You want to know what pressure brings the mean nearest-neighbour distance of MgSn5O6 (Cm) to 2.09 Å, give or take 0.01 Å. I find out with PBE+D3(BJ) in VASP 6.6.1. I can run the calculations at 0, 5, 10 and 20 GPa and at no other settings.

My first run is at 0 GPa. It gives 2.13 Å. The value so far is too high. Since pressure usually brings the atoms closer together, I move to 10 GPa, which gives 2.09 Å. That is within the tolerance, and the search stops here.